At which pressure does the volume per atom of Ti (bcc) reach 14.943 Å³, within 0.100 Å³? MACE-MPA-0 calculations in MACE are used to find out. Runs are available only at 0, 5, 10 and 20 GPa.

We begin at 0 GPa and obtain 16.992 Å³.

Because pressure lowers the volume per atom, a value that is too high calls for a move toward 5 GPa. That run gives 16.195 Å³.

The last two results, joined by a straight line, point to about 12.9 GPa. We run the nearest available setting, 10 GPa, and obtain 15.653 Å³.

From the last two runs, a straight line places the target at roughly 16.5 GPa, so the nearest available setting, 20 GPa, is run next and gives 14.902 Å³.

This meets the target: at 20 GPa, the value is 14.902 Å³, after four runs.